**Finding the biaxial strain in the (0001) plane that gives ZrIN (R-3m) a chosen band gap**

At which biaxial strain in the (0001) plane does the band gap of ZrIN (R-3m) come to 0.925 eV, within 0.006 eV? This is answered with calculations using r2SCAN+rVV10 in VASP. The choice is limited to -1.5, -1, -0.5 and 0 %, because runs were possible only at these settings.

The search begins at -1 %, and the result there is 0.890 eV. Because the value is too low and one run gives no direction, a second calculation is done at -0.5 %. The result is 0.929 eV. This is within the tolerance, so the search ended after two runs. Exactly 0.925 eV would lie at about -0.551 %, based on interpolation between the runs.